Matching a target density within a set of crystals that contain phosphorus

Sought: which of 15 crystals that contain phosphorus has a density of 4.9 g/cm³, within 0.1 g/cm³. The density is calculated with PET-OMat-S+D3(BJ) in UPET, one candidate at a time.

The mean atomic mass of each candidate is already known and is listed below.

| candidate | structure | mean atomic mass (u) |
|---|---|---|
| InB5P3N3 | Amm2 | 25.32 |
| Al2In4AsP5 | Pm | 61.92 |
| GaB5P3N3 | Amm2 | 21.56 |
| KPH2SO3 | Cm | 19.02 |
| In4AsP3 | P-43m | 78.39 |
| Al4As3P | R3m | 45.46 |
| In2AsP | P3m1 | 83.88 |
| Al4P3N | Amm2 | 26.86 |
| AlGa2In2AsP4 | Cm | 59.49 |
| Ti2AlNi2P | R3m | 45.18 |
| LiVPO5 | Pnma | 21.11 |
| Cs5SrCaP3 | I-4m2 | 88.52 |
| Al5Sb2P3 | I-4m2 | 47.14 |
| Li3PO4 | Pmn2_1 | 14.47 |
| SrV2P4O14 | P-1 | 25.59 |

The choice was guided by earlier results for crystals that contain phosphorus: where the mean atomic mass is higher, the density is mostly higher as well.

For GaB5P3N3, taken first, the density is 2.8 g/cm³. Below target, so the next candidate has a higher mean atomic mass: In4AsP3 at 78.39 u, giving 4.9 g/cm³. The target of 4.9 g/cm³ is met by this crystal. The search is complete after two runs.